# Tuning the density of As8Te9 (R-3m) by biaxial strain in the (0001) plane

Sought: the biaxial strain in the (0001) plane at which As8Te9 (R-3m) has a density of 6.57 g/cm³, within 0.01 g/cm³. Calculated with PBE+D3(BJ) in VASP 6.6.1. The available settings are limited to -1.5, -1, -0.5 and 0 %.

Starting at -1.5 % gives 6.62 g/cm³. The current value is too high. It is known that stretching a crystal usually lowers its density. The next setting is therefore -1 %, giving 6.60 g/cm³. The step moved toward the target but fell short. At -0.5 % the result is 6.57 g/cm³. This is within the tolerance. The search is complete after three runs.